The exercise asked which of 8 films with (11-20) faces that contain phosphorus had an electron affinity of 3.568 eV, within 0.020 eV. The electron affinity was calculated with HSEsol in VASP 6.6.1, one candidate at a time. The structures used here had first been relaxed with a different method, PBEsol. The table below lists the band gap of each candidate, taken from earlier calculations.

<table>
<tr><th>candidate</th><th>crystal structure</th><th>film</th><th>band gap (eV)</th></tr>
<tr><td>AlInP2(11-20)</td><td>R3m</td><td>8.0 Å</td><td>2.05</td></tr>
<tr><td>Al2InP3(11-20)</td><td>P3m1</td><td>7.9 Å</td><td>2.02</td></tr>
<tr><td>Al2AsP(11-20)</td><td>R3m</td><td>3.9 Å</td><td>2.81</td></tr>
<tr><td>AlGaPN(11-20)</td><td>P3m1</td><td>7.0 Å</td><td>2.10</td></tr>
<tr><td>GaInBP3(11-20)</td><td>P3m1</td><td>3.7 Å</td><td>2.34</td></tr>
<tr><td>Ga2In2AsPN2(11-20)</td><td>–</td><td>7 Å, P at the surface</td><td>0.38</td></tr>
<tr><td>Ga2AsP(11-20)</td><td>R3m</td><td>3.9 Å</td><td>2.35</td></tr>
<tr><td>Al2PN(11-20)</td><td>P3m1</td><td>6.9 Å</td><td>2.36</td></tr>
</table>

The choice was guided by earlier results for films with (11-20) faces that contain phosphorus: among them, a larger band gap mostly came with a smaller electron affinity. We began with GaInBP3(11-20) and obtained 3.608 eV. Since the last result was too high, a candidate with a larger band gap was taken. For Al2PN(11-20) (2.36 eV), 3.458 eV was obtained. The last value fell short of the target, so Ga2AsP(11-20), with its smaller band gap of 2.35 eV, was calculated next, giving 3.511 eV. After three runs, the search was stopped. The results gathered and the guiding rule placed the band gap of the wanted crystal between 2.34 eV and 2.35 eV, but no remaining candidate had a value there. Of the crystals computed, GaInBP3(11-20) came closest, with 3.608 eV.